Finding a crystal among crystals that contain tin that has the wanted maximum zone-centre phonon frequency without LO shift

Which of these 11 crystals that contain tin has a maximum zone-centre phonon frequency without LO shift of 354.81 cm⁻¹, within 20.00 cm⁻¹? The maximum zone-centre phonon frequency without LO shift is calculated with LDA in GPAW 26.7.0, one candidate at a time. The table below gives the known mean atomic mass of each candidate.

```
candidate           mean atomic mass (u)
HfAu2Sn (Heusler)                 172.78
TaAlSn2O6 (P4/mmm)                 54.13
Si2Ge2SnC (P3m1)                   55.36
Mg2SnS3 (P-3m1)                    43.92
ScTaSn2O6 (P4/mmm)                 55.93
LiMgAgSn (F-43m)                   64.46
BaSnS2 (R-3m)                      80.04
YAg2Sn (Heusler)                  105.84
Li2AgSn (F-43m)                    60.12
Sn3N4 (P6_3/m)                     58.88
SnC (zinc blende)                  65.36
```

Since earlier results for crystals that contain tin show a higher mean atomic mass mostly going with a lower maximum zone-centre phonon frequency without LO shift, the search follows that pattern when choosing candidates. First up is BaSnS2. Its maximum zone-centre phonon frequency without LO shift comes out at 235.93 cm⁻¹. That is too low, so next comes a crystal with a lower mean atomic mass: LiMgAgSn, at 64.46 u. It gives 308.62 cm⁻¹. A straight line through the last two results puts the target at a mean atomic mass of about 54.56 u. Of the crystals left, TaAlSn2O6 comes nearest (54.13 u) and gives 769.67 cm⁻¹. That is too high, so next comes a crystal with a higher mean atomic mass: Li2AgSn, at 60.12 u. It gives 351.51 cm⁻¹. This is the crystal the search was after, found after four runs.